**Uniaxial stress of WMoTe2S2 (P-6m2) as a function of strain along [0001] under uniaxial stress**

The strain along [0001] under uniaxial stress is varied until the calculated uniaxial stress of WMoTe2S2 (P-6m2) comes within 0.060 GPa of -0.308 GPa. All runs use LDA in GPAW. Calculations can be carried out only at the following settings: -1, -0.5, +0.5 and +1 %.

A first calculation at -1 % gives a value of -0.629 GPa.

At this stage the result was too low. It is known that more stretching needs more tensile stress. Accordingly, the search moved to +0.5 %, where the calculated value was 0.268 GPa.

A straight line through the last two runs reaches the target at about -0.46 %. The nearest available setting, -0.5 %, gives -0.301 GPa.

As this is within the tolerance of the target value, no further runs were made. The search required three runs.